### Which of the crystals of space group R3m has the wanted band gap

Aim: among 14 crystals of space group R3m, find one with a band gap of 0.341 eV, within 0.040 eV. Candidates are calculated one by one with rev-vdW-DF2 in CP2K 2026.2. Relaxation of the structures was done earlier with PBE+D3(BJ), not with the method used here.

The mean atomic mass of each candidate is already known:

| candidate | mean atomic mass (u) |
|---|---|
| W4SeS7 | 86.56 |
| GaInS2 | 62.17 |
| Zn2PI | 72.16 |
| In2PCl | 74.02 |
| ScSb3Te3Se3 | 102.99 |
| BiSb3Te3Se3 | 119.40 |
| ScSbTe3 | 109.90 |
| GaSe | 74.35 |
| Re3WSe4S4 | 98.88 |
| Ga2SeS | 62.62 |
| In2PI | 96.88 |
| TaSe2 | 112.96 |
| In2PBr | 85.13 |
| NbSe2 | 83.62 |

Among crystals of space group R3m, those whose mean atomic mass is higher have mostly shown a smaller band gap in earlier results. The search uses this as a guide.

The search starts with W4SeS7, which gives 0.898 eV. The result is too high. Next comes TaSe2, whose mean atomic mass is higher (112.96 u). It gives 0.000 eV. From the last two results, a straight line points to a mean atomic mass near 102.94 u. ScSb3Te3Se3 is nearest among those left, with 102.99 u, and gives 0.342 eV. This is the crystal that was wanted, and the search ends.